# LuSi2 (P6/mmm): thickness of a film with (11-20) faces required for a given surface energy

Calculations with PBE in Quantum ESPRESSO 7.5 were used to find at which thickness of a film with (11-20) faces the surface energy of LuSi2 (P6/mmm) came to 0.647 J/m², within 0.020 J/m². Calculations could be carried out only at 4.1, 6.1, 8.2 and 10.2 Å.

At 10.2 Å, the starting point, the result was 0.569 J/m².

The first run, at an extreme setting, had fallen short of the target. With only one direction open, 8.2 Å came next. Its result was 0.592 J/m².

The last step had gone the right way but not far enough, so the next run was made further on, at 6.1 Å. It gave 0.639 J/m².

The target of 0.647 J/m² was thereby met within the tolerance, and the search ended after three runs.